At which thickness of a film with (001) faces does the band gap of LiAlO2 (P4_12_12) come to 3.953 eV, within 0.020 eV? Calculations with revTPSS, run in VASP 6.6.1, are used to find out. Structural relaxation was carried out separately, with PBEsol, before these values were calculated. Results can only be obtained for 4.7, 7.8, 11 and 14.1 Å.

The first run, at 4.7 Å, gives 3.700 eV. A value below the target from the first run, taken at an end of the range, leaves only one direction open. Next in that direction is 7.8 Å, with a result of 3.957 eV. With 3.957 eV at 7.8 Å, the target of 3.953 eV is reached. In total, two runs were made.